## Search over biaxial strain in its plane for a target minimum direct gap of B2PN (single layer)

This section finds the biaxial strain in its plane giving B2PN (single layer) a minimum direct gap of 2.41 eV, within 0.03 eV, using HSE03 calculations in VASP. Structure relaxation was carried out with PBEsol prior to the calculations reported here. No runs are provided outside the set -3, -1.5, 0, +1.5 and +3 %.

At 0 %, the first calculation yields 2.57 eV.
The value is above the target, and the direction of change is not yet known. A second run at +1.5 % gives 2.71 eV.
The last two runs, joined by a straight line, give an estimate of -1.7 %. At -1.5 %, the nearest setting available, the result is 2.41 eV.
This value meets the target within the tolerance, and the search is finished after three runs.